On the biaxial strain in the (100) plane at which NbCr2WN2 (P4/nmm) attains a set density

Target: a density of 10.72 g/cm³ for NbCr2WN2 (P4/nmm), within 0.02 g/cm³, reached by adjusting the biaxial strain in the (100) plane. Each run is a PBEsol calculation in SIESTA 5.4.2. Calculations are possible at -1.5, -0.75, 0, +0.75 and +1.5 % and at no other setting.

The search begins at -0.75 %, which gives 10.63 g/cm³. So far the result is too low. It is known that stretching a crystal usually lowers its density. The next setting was therefore -1.5 %, which gave 10.73 g/cm³. The target of 10.72 g/cm³ is met within the tolerance. The search is complete after two runs. Exactly 10.72 g/cm³ would be expected at about -1.425 %, interpolating between runs.